# Pressure as a means of setting the density of Nb3Pt (Pm-3n)

Using UPET at the PET-OMat-S level, we search for the pressure at which the density of Nb3Pt (Pm-3n) equals 11.46 g/cm³ within 0.02 g/cm³. The available runs are restricted to settings of 0, 2, 4, 6 and 8 GPa.

An initial calculation at 0 GPa yields 11.19 g/cm³. The current value is too low. As pressure raises the density, the appropriate next setting is 2 GPa, for which the calculation returned 11.31 g/cm³. A linear estimate based on the last two runs places the target near 4.5 GPa. The closest available setting is 4 GPa, which yields 11.42 g/cm³. The direction was right but the step too small. A run at 6 GPa, further along, gives 11.52 g/cm³. Results for the neighbouring settings 4 GPa and 6 GPa lie on either side of the target of 11.46 g/cm³, and neither is within the tolerance. The best available setting is thus 4 GPa, which gives 11.42 g/cm³. Interpolating linearly between the two results yields an estimate of about 4.8 GPa.

For reference, the complete sequence of runs is given in the following table.

```
pressure (GPa),density (g/cm³)
0,11.19
2,11.31
4,11.42
6,11.52
```